Finding the biaxial strain in the plane normal to [111] at which CdTe (zinc blende) reaches a given band gap

Using r2SCAN in the unnamed plane-wave code, we search for the biaxial strain in the plane normal to [111] at which the band gap of CdTe (zinc blende) lies within 0.01 eV of 0.94 eV. Only the settings 0, +0.42, +0.83, +1.25, +1.67, +2.08 and +2.5 % are open to calculation, so the search proceeds over this list alone.

The first run, at +0.83 %, gives 1.08 eV.

That lies too high, but with only one result we cannot yet tell which way to move. A second run at +2.08 % gives 0.98 eV.

Drawing a straight line through the last two results, we expect the target near +2.58 %. We therefore run at +2.5 %, the closest setting available, and obtain 0.94 eV.

The result is within the tolerance of the target, so we stop here, having made three runs.